The ionisation energy of 13 films with (11-20) faces is calculated one candidate at a time, with r2SCAN in VASP, until one reaches 5.40 eV within 0.10 eV. Values of the band gap, taken from earlier calculations, are listed for all candidates.

| candidate | crystal structure | film | band gap (eV) |
|---|---|---|---|
| MgGeN2(11-20) | R3m | 6.4 Å | 1.309 |
| MgZn4Te5(11-20) | R3m | 8.7 Å | 2.435 |
| Cd4TeS3(11-20) | R-3m | 3.9 Å | 1.406 |
| MgCdS2(11-20) | P3m1 | 4.1 Å | 3.400 |
| Ga2AsP(11-20) | R3m | 3.9 Å | 2.028 |
| LiBC(11-20) | P6_3/mmc | 6.9 Å | 1.392 |
| Sc3AlN4(11-20) | R-3m | 4.7 Å | 0.256 |
| Al3Ga2Sb4P(11-20) | R3m | 6.4 Å | 0.360 |
| CdS(11-20) | wurtzite | 6.2 Å | 2.433 |
| Zn2CdSe3(11-20) | P3m1 | 4.1 Å | 2.627 |
| CdHClO(11-20) | P6_3mc | 5.5 Å | 3.465 |
| SrAl2GaAs(11-20) | P3m1 | 8.5 Å | 0.305 |
| Ca2BrN(11-20) | R-3m | 7.3 Å | 1.550 |

Within films with (11-20) faces, earlier results show band gap and ionisation energy mostly rising together, a larger band gap with a higher ionisation energy. This guides the search.

Starting with MgGeN2(11-20) gives an ionisation energy of 5.23 eV. The result lies below the target, so Cd4TeS3(11-20) is tried next, as its band gap is larger (1.406 eV). It gives 5.44 eV. This meets the target within the tolerance, so the search ends here with this crystal.